### Searching single layers for a chosen effective hole mass

Among 9 single layers, we looked for a crystal whose effective hole mass came to 0.482 mₑ, to within 0.020 mₑ, running PBEsol in GPAW for one candidate at a time.

From earlier calculations we already had the band gap of each candidate, listed below.

| candidate | band gap (eV) |
|---|---|
| Mg2Br3F | 2.339 |
| ScTa2BiS4O4 | 1.812 |
| Al5GaTe2Se4 | 1.725 |
| In4TeSeS2 | 1.182 |
| CdBr2 | 3.323 |
| In2Si2Te5S | 0.777 |
| LiNbCl6 | 2.196 |
| InI3 | 1.837 |
| BiSb5Te7Se2 | 0.551 |

Earlier work on single layers had shown that a larger band gap mostly meant a larger effective hole mass, so we chose accordingly. The search began with InI3, at 0.582 mₑ. To bring the value down, the next pick had a smaller band gap. It was Al5GaTe2Se4, whose band gap was 1.725 eV, and the result was 0.251 mₑ. It was too low, so we went for a crystal with a larger band gap. That was ScTa2BiS4O4, at 1.812 eV, and it came out at 0.490 mₑ. This was the crystal we wanted, so we stopped there.